The search covers 13 crystals of space group I4/mmm. The target is a density of 5.5 g/cm³ with a tolerance of 0.3 g/cm³, and each candidate is calculated singly with MACE-MPA-0 in MACE 0.3.16.

The following table gives the known mean atomic mass of each candidate.

```
candidate     mean atomic mass (u)
NiCu2Ru                         72
NbW4                           166
Hf4VC5                          82
Sr3Ga2Se6                       80
Ni2Cu                           60
Na12I2BrClO4                    35
Ti2Cu                           53
Zr4GeO10                        40
Cu2CN2                          33
La4InTe3                       132
Y2GeO4                          45
Ta2Al3                          89
SnPb2O4                         85
```

Earlier work on crystals of space group I4/mmm links the mean atomic mass to the density. Where the mean atomic mass is higher, the density is mostly higher as well. This guides the selection.

The first candidate is La4InTe3. Its density comes out as 6.3 g/cm³.

The result is above the target. Moving to a lower mean atomic mass leads to Ta2Al3, whose mean atomic mass is 89 u. The calculation gives 8.9 g/cm³.

Contrary to the expected trend, Ta2Al3 takes the value further from the target. This shows that the mean atomic mass is not the only factor. The search continues. Since the result is too high, a candidate with a lower mean atomic mass is chosen. Ti2Cu has a mean atomic mass of 53 u and gives 5.7 g/cm³.

This crystal meets the target of 5.5 g/cm³ within the tolerance. Three runs were needed in total.